For LaTa2AgO7 (I-4m2), the aim is a band gap of 1.40 eV, within 0.01 eV. The question is what strain along [110] under uniaxial stress gets there, and PBEsol calculations in SIESTA 5.4.2 answer it. The atoms sit where a prior relaxation with PBE placed them. Not every setting is open to calculation. Runs can be carried out at -2, -1, 0, +1 and +2 % only.

To begin with, a calculation at 0 % yields 1.35 eV.

Since the result falls short and one run cannot tell the direction, another run at +1 % is made. The result is 1.31 eV.

A straight line through the last two runs reaches the target at about −1.2 %. The nearest available setting is −1 %, which gives 1.38 eV.

By a linear estimate from the last two runs, the target lies near −1.6 %. The run at −2 %, the nearest setting available, gives 1.40 eV.

That is within the tolerance, so the search ends after four runs.